**Search of crystals of space group I-42d for a target band gap**

This memo records a search among 14 crystals of space group I-42d for a band gap of 1.04 eV within 0.10 eV, calculating one candidate at a time with rSCAN in GPAW. Before these calculations, all structures had been relaxed with r2SCAN. The table below gives the mean atomic mass of every candidate, which is known beforehand.

```
candidate  mean atomic mass (u)
Al2CO                      20.5
Mg2TeSe                    63.8
GaAgTe2                   108.2
CdGeP2                     61.7
AlCuS2                     38.7
Cd2TeSe                   107.8
Be2TeSe                    56.1
KGaTe2                     91.0
Al2TeC                     48.4
Al2GeSe                    51.4
AlAgTe2                    97.5
Hg2TeSe                   151.9
AgGaS2                     60.4
GaAuTe2                   130.5
```

For crystals of space group I-42d, earlier results show that those with a higher mean atomic mass mostly have a smaller band gap. The next candidate is chosen on this basis. First run: GaAgTe2, giving 0.70 eV. To raise the value, a crystal with a lower mean atomic mass is taken: KGaTe2, at 91.0 u. Its result is 1.78 eV. By a linear estimate from the last two results, the target lies at a mean atomic mass near 102.8 u. Cd2TeSe, at 107.8 u, is the closest remaining candidate and gives 0.98 eV. This crystal satisfies the requirement, so no further candidates are checked. Total: three runs.